### Tuning the band gap of SiS2 (I-42d) by share of S replaced by Se

The question is at which share of S replaced by Se the band gap of SiS2 (I-42d) reaches 2.50 eV, within 0.02 eV. I answer it with PBE calculations in VASP. My runs are limited to 0, 25, 50, 75 and 100 %.

At 0 % the result is 3.29 eV.

The first run was at the end of the setting range, and its value was too high. With only one direction left, I moved to 25 %, which gave 2.87 eV.

A linear estimate from the last two points puts the target near 47 %. I ran the closest setting, 50 %, and got 2.51 eV.

This is close enough to the target of 2.50 eV, and the search ends after three runs.